In this example we search 11 crystals that contain calcium for a minimum direct gap of 2.0 eV, allowing 0.2 eV, and we calculate the minimum direct gap of one candidate at a time with HSE06@PBE in GPAW. The crystal structures used here had been relaxed beforehand with PBE.

The table below lists the mean atomic mass of every candidate, which is known in advance.

| candidate | structure | mean atomic mass (u) |
|---|---|---|
| Ca3CdF8 | Pm-3m | 32.05 |
| BaCaZr2O6 | Amm2 | 45.59 |
| CaCdAsI | Pmm2 | 88.58 |
| CaZrO3 | I4/mcm | 35.86 |
| CaClF | P4/nmm | 31.51 |
| Ca2ZnN2 | I4/mmm | 34.71 |
| KCaCO3F | P-6m2 | 22.60 |
| KCaIBr2 | Pmma | 73.18 |
| Ca2ZnCdO4 | Pm | 40.24 |
| CaPb2Cl6 | I4/mmm | 74.13 |
| CaWO4 | I4_1/a | 47.99 |

Within crystals that contain calcium, earlier results show that a smaller minimum direct gap is mostly found together with a higher mean atomic mass, and we let this guide the choice. We start with CaPb2Cl6, whose minimum direct gap comes out as 3.8 eV. As the last result is too high, we pick CaCdAsI, whose mean atomic mass of 88.58 u is higher, and find 2.0 eV. This crystal thus meets the target of 2.0 eV within the tolerance, and the search is complete after two runs.